I am looking for the biaxial strain in the (010) plane at which the density of Ga3In2AsP4 (Imm2) comes to 4.39 g/cm³ (within 0.01 g/cm³), using PBE in VASP. For this question I am limited to the settings -1.6, -0.8, 0, +0.8 and +1.6 %, and I cannot place runs between them.

At 0 % I get 4.49 g/cm³. The value so far was too high. Since stretching a crystal usually lowers its density, I moved to +0.8 %, on the side this points to, and obtained 4.44 g/cm³. On a linear estimate through the last two runs, the target lies at about +1.60 %. I used +1.6 %, the nearest available, and obtained 4.39 g/cm³. With that, the target of 4.39 g/cm³ is met within the tolerance, after three runs in total.

I have collected every run mentioned above in the following table, in the order in which I made them.

<table>
<tr><th>strain (%)</th><th>density (g/cm³)</th></tr>
<tr><td>0</td><td>4.49</td></tr>
<tr><td>0.8</td><td>4.44</td></tr>
<tr><td>1.6</td><td>4.39</td></tr>
</table>